### Effect of biaxial strain in its plane on the mean nearest-neighbour distance of AlGe2SbS5 (single layer)

This search finds the biaxial strain in its plane that brings the mean nearest-neighbour distance of AlGe2SbS5 (single layer) to 2.5785 Å, with a tolerance of 0.0020 Å. All runs were done with PBEsol in GPAW. Only the settings -1.6, -0.8, 0, +0.8 and +1.6 % can be used here, so any value in between has to be judged from these runs.

Starting at 0 %, we obtain 2.5738 Å. The current value is too low, and stretching a crystal usually moves its atoms apart. This points to +0.8 % as the next setting. The run gives 2.5814 Å. The search ends without a match. Settings 0 % and +0.8 % are adjacent and bracket the target of 2.5785 Å, yet both miss the tolerance. Of the two, +0.8 % comes closest with 2.5814 Å. Interpolating linearly between them puts the target at roughly +0.49 %.